## Which pressure gives ScAl2InO6 (P-3m1) the minimum direct gap we want?

Calculations with LDA, run in Quantum ESPRESSO 7.5, are used here to find the pressure that brings the minimum direct gap of ScAl2InO6 (P-3m1) to 3.30 eV within 0.01 eV. The atoms sit where a prior relaxation with PBEsol placed them. The calculations can only be run at a fixed set of settings: 0, 3, 6 and 9 GPa.

At 0 GPa, the starting point, the result is 3.10 eV.

With the first run at a limit of the range and its value too low, the remaining candidates all lie on one side. Trying 6 GPa next gives 3.30 eV. This lands close enough to the target of 3.30 eV, and the search stops there.